## Picking a crystal by its density from crystals of four elements

Which of these 15 crystals of four elements has a density of 5.37 g/cm³, within 0.30 g/cm³? We calculate the density for one candidate at a time, using PET-OMAD-S in UPET. For every candidate, the mean atomic mass is known in advance:

```
candidate     structure  mean atomic mass (u)
TiVWSi6              P2                  50.1
Zr2Pd12Si3Ge        P-6                  89.8
Al2Ga2P3N          Amm2                  37.5
La2AlPtSn2         Imm2                 122.9
Ta2NbAsC2            Pm                  92.3
Ta3GeSnC3           R3m                  96.3
Ga2In2As3P         P3m1                  78.1
SrCaBrN            P2/m                  55.4
CdPb3Te2Se2        R-3m                 143.4
Cs2SrSnCl6       P4/mmm                  68.5
Cd2SnPb2S5          R3m                  91.8
SiGeSnPb           Pmm2                 106.7
Sc2AlBN4             Cm                  23.0
Al2GaInO6         P-3m1                  33.5
Zr2Ge2SeS          P4mm                  73.1
```

Earlier results for crystals of four elements show that those with a higher mean atomic mass mostly have a higher density. We use this to guide our choice.

We start with La2AlPtSn2. Its density comes out as 7.88 g/cm³. Too high. So we look for a lower mean atomic mass and choose Zr2Pd12Si3Ge, at 89.8 u. Its result is 10.11 g/cm³. Zr2Pd12Si3Ge moved us away from the target, which the rule of thumb did not predict. This shows that the mean atomic mass is only part of the story. We continue the search. To bring the value down, we go to a crystal with a lower mean atomic mass: Sc2AlBN4, at 23.0 u. This gives 3.47 g/cm³. If we draw a straight line through the last two results, the target falls at a mean atomic mass of about 42.1 u. The closest remaining candidate is Al2Ga2P3N (37.5 u), which gives 3.54 g/cm³. To bring the value up, we go to a crystal with a higher mean atomic mass: Cs2SrSnCl6, at 68.5 u. This gives 3.30 g/cm³. The value for Cs2SrSnCl6 went the wrong way, even though its mean atomic mass suggested otherwise. So the mean atomic mass is not all that counts, and we continue. We are below the target, which points to a higher mean atomic mass. The next candidate is Ga2In2As3P, with a mean atomic mass of 78.1 u, and it gives 5.23 g/cm³. This crystal meets the target of 5.37 g/cm³, so no more candidates need to be checked. In total the search took six runs.